# SnO (Pmn2_1): the number of layers that gives a wanted band gap

We searched for the number of layers that brings the band gap of SnO (Pmn2_1) to 2.00 eV within 0.04 eV, using LDA in GPAW 26.7.0. Prior to these runs, each structure was relaxed with rVV10. The possible settings are 1, 2, 3 and 4 layers, and no others.

Starting at 4 layers, we obtain 1.61 eV. Since the first run was already at an end of the range and came out too low, all remaining settings lie on one side. 2 layers is next and gives 2.03 eV. This lies close enough to the target of 2.00 eV, and the search is complete after two runs.